# Which of the crystals that contain carbon has the wanted density?

Here it is shown how one of 16 crystals that contain carbon can be found with a density within 0.3 g/cm³ of 12.5 g/cm³. Each calculation is made with r2SCAN+rVV10 in VASP 6.6.1 and covers a single candidate.

For all candidates, the mean atomic mass is known in advance. It is given in the table below.

```
candidate     structure  mean atomic mass (u)
Ti2Se2C          I4/mmm                 53.14
NbSiSnC             R3m                 62.93
SiSn3C2            P3m1                 68.04
SiC         zinc blende                 20.05
HfTaNb2C2          P3m1                 94.88
HfSi4Ge2C3         Imm2                 47.21
Si3GeSnC3          P3m1                 38.95
Ti3GaC2        P6_3/mmc                 39.56
SiC7              P-43m                 14.02
SiSnC              P3m1                 52.94
CrRuCN           P6_3mc                 44.77
TiSiC2            P-6m2                 24.99
Nb2W2CN            P4mm                 96.58
ZrTiC2           P4/mmm                 40.78
ZnH6C2           P2_1/c                 10.61
CuAgC4N6           Amm2                 25.29
```

Among crystals that contain carbon, a higher mean atomic mass has mostly been found together with a higher density in earlier results. The search is guided by this rule.

The calculation is first made for SiSn3C2, giving 6.0 g/cm³.

This result is too low, so a crystal with a higher mean atomic mass is chosen next: Nb2W2CN, whose mean atomic mass is 96.58 u. It gives 12.6 g/cm³.

With this crystal the target is reached, so no further candidates need to be calculated.